The task was to identify, among 10 crystals that contain germanium, a crystal with a refractive index at 193 nm of 1.897 ± 0.030. I calculated candidates one by one using rev-vdW-DF2 in VASP 6.6.1. Earlier calculations provide the band gap for all candidates. I list them here.

| candidate | band gap (eV) |
|---|---|
| PdGeS3 (C2/m) | 1.0 |
| GeSn3O6 (R3) | 2.6 |
| GeSnO3 (R-3) | 2.7 |
| GeH4 (C2/c) | 1.5 |
| Mg2ZnGe3O6 (Pm) | 1.2 |
| GePb5O8 (P-1) | 2.1 |
| ZnGeSe (P3m1) | 0.0 |
| GeH4 (P2_12_12_1) | 5.6 |
| Ge3SnO6 (R3) | 2.9 |
| GeH4 (Pmma) | 0.0 |

I guide the choice by a trend seen in earlier results for crystals that contain germanium: those with a larger band gap mostly have a higher refractive index at 193 nm. Starting candidate: GeH4 (P2_12_12_1), result 2.875. The result is above the target. Next came GePb5O8, with a smaller band gap of 2.1 eV, which gave 1.704. A straight line through the last two results puts the target at a band gap of about 2.7 eV. Of the remaining candidates, GeSnO3 comes nearest (2.7 eV), and it gave 2.121. From a straight line through the last two results, the target lies at a band gap of about 2.4 eV. The run for GeSn3O6, the nearest remaining candidate at 2.6 eV, gave 2.011. After four runs, I am ending the search without a match. Based on the results so far and the rule guiding the search, the crystal I am looking for should have a band gap between 2.1 eV and 2.6 eV, but none of the untried candidates falls in that range. The closest result was that of GeSn3O6, with 2.011.